## Tuning the density of MgS (P6_3mc) by biaxial strain in the (0001) plane

The aim is to find the biaxial strain in the (0001) plane at which the density of MgS (P6_3mc) reaches 2.202 g/cm³, within 0.005 g/cm³. Calculations with LDA in GPAW are used to answer this. Calculations are available only at -2.4, -1.2, 0, +1.2 and +2.4 %, so the question can be answered only for these settings.

A first calculation is made at 0 % and gives 2.143 g/cm³. Given that stretching a crystal usually lowers its density, and that the present value is too low, the setting -1.2 % follows. Its result is 2.171 g/cm³. A straight line through the last two runs reaches the target at about -2.5 %. The nearest available setting is -2.4 %, which gives 2.200 g/cm³. The result is close enough to the target value of 2.202 g/cm³, so the search ends after three runs.